This search looked for the biaxial strain in the (10-10) plane at which MgZn5O6 (P3m1) had a density of 5.127 g/cm³, within 0.007 g/cm³. All runs used MACE-MPA-0+D3(BJ) in MACE. The available settings were -0.8, 0, +0.8 and +1.6 %, and no runs were made at other values.

The first run, at 0 %, gave 5.112 g/cm³. The result was too low, and it is known that stretching a crystal usually lowers its density. The search therefore moved to -0.8 %, which gave 5.148 g/cm³. Both -0.8 % and 0 % were run, and their results bracketed 5.127 g/cm³ without either falling inside the tolerance. The nearer one was 0 %, which gave 5.112 g/cm³. Joining the two results by a straight line suggested that the target would be met at about -0.33 %.